Calculations with PBEsol in GPAW, one candidate at a time, are to find which of 11 films with (001) faces that contain oxygen has a band gap of 4.4 eV within 0.2 eV. For each candidate the mean nearest-neighbour distance is known from earlier calculations and appears in the following table.

```
candidate	crystal structure	film	mean nearest-neighbour distance (Å)
SnO2(001)	–	8 Å, O at the surface	2.0165
Al2Ge2O7(001)	C2/c	13.7 Å	1.7614
VCr2O6(001)	P4_2/mnm	12.8 Å	1.8373
SrCaCuO3(001)	–	12 Å, Sr at the surface	2.0827
BaO2(001)	I4/mmm	10.1 Å	1.8658
ZrSiO4(001)	I4_1/a	10.5 Å	1.7416
CaSO4(001)	Cmcm	7.0 Å	1.6212
SrCa2O3(001)	–	14 Å, Sr at the surface	2.3858
HfO2(001)	Pbca	5.0 Å	2.0099
GeSnO4(001)	P2_1/c	10.2 Å	1.8895
CdO(001)	rock salt	14.1 Å	2.3379
```

For films with (001) faces that contain oxygen, earlier results show that a larger mean nearest-neighbour distance mostly goes with a smaller band gap, and this guides the choice.

The search starts with Al2Ge2O7(001), which gives 3.2 eV. Since the result is too low, CaSO4(001) is taken next, with its smaller mean nearest-neighbour distance of 1.6212 Å. It gives 5.5 eV. A straight line through the two latest results suggests a mean nearest-neighbour distance near 1.6883 Å. The remaining crystal closest to it is ZrSiO4(001) (1.7416 Å), with a result of 4.1 eV. No untried candidate has a mean nearest-neighbour distance between 1.6212 Å and 1.7416 Å, the interval indicated by the results and by the rule guiding the search. The search therefore stops, with the 4.1 eV of ZrSiO4(001) as the nearest result.